I searched for the biaxial strain in the plane normal to [111] that gives BeSe (zinc blende) a volume per atom of 17.08 Å³, accepting a deviation of 0.04 Å³. All runs used LDA with the unnamed plane-wave code. Please keep in mind that only -2.5, -2.08, -0.42, 0, +0.42, +0.83, +1.67, +2.08 and +2.5 % can be computed. Intermediate settings are not accessible.

At 0 %, the calculation gives 16.40 Å³. At this point the result is too low. It is known that stretching a crystal usually gives it more volume, so the search moves to +0.83 %. This gives 16.62 Å³. A straight line through the last two runs reaches the target at about +2.57 %. The nearest available setting is +2.5 %, which gave 17.06 Å³. With the result inside the tolerance, the search stops at this point.